## Effect of strain along [0001] under uniaxial stress on the mean nearest-neighbour distance of Al4C3 (R-3m), with a target value in view

I search for the strain along [0001] under uniaxial stress that brings the mean nearest-neighbour distance of Al4C3 (R-3m) to 1.973 Å ± 0.001 Å, calculating with LDA in VASP. The settings I can compute are limited to 0, +0.8, +1.6 and +2.4 %.

I start at 0 % and obtain 1.955 Å.

My current result is too low, and stretching a crystal usually moves its atoms apart. I therefore chose +1.6 % and obtained 1.967 Å.

Drawing a straight line through the last two results puts the target near +2.40 %. At +2.4 %, the nearest setting, I obtain 1.973 Å.

The value is close enough to 1.973 Å, so I end the search after three runs.